This search looks for the thickness of a hydrogen-capped film with (110) faces that gives SiGe (zinc blende) an ionisation energy of 4.53 eV, within 0.01 eV. Each run is a calculation with r2SCAN in GPAW. The calculations could be run only at 4, 9.9, 15.9 and 21.8 Å.

We start at 4 Å. The result is 5.15 eV.

The first result, from an end of the range, was too high. All remaining settings lie on one side of it. The next choice is 9.9 Å. That run returns 4.65 eV.

The value moved toward the target but did not reach it. The next run, at 21.8 Å, goes further. It gives 4.53 eV.

This meets the target closely enough, and the search ends.